### NiRuSi2 (P2_1): the biaxial strain in the (001) plane required for a given volume per atom

What biaxial strain in the (001) plane brings the volume per atom of NiRuSi2 (P2_1) to 11.951 Å³, within 0.020 Å³? This was settled by calculations with MACE-MPA-0, using MACE. Runs can only be carried out at the following settings: -2, -1, 0, +1 and +2 %.

At 0 %, the first run gave 12.172 Å³. It is known that stretching a crystal usually gives it more volume. With the current value too high, the search was therefore moved to -2 %, where 11.954 Å³ was found. This agrees with the target of 11.951 Å³ within the tolerance. In total, two runs were made.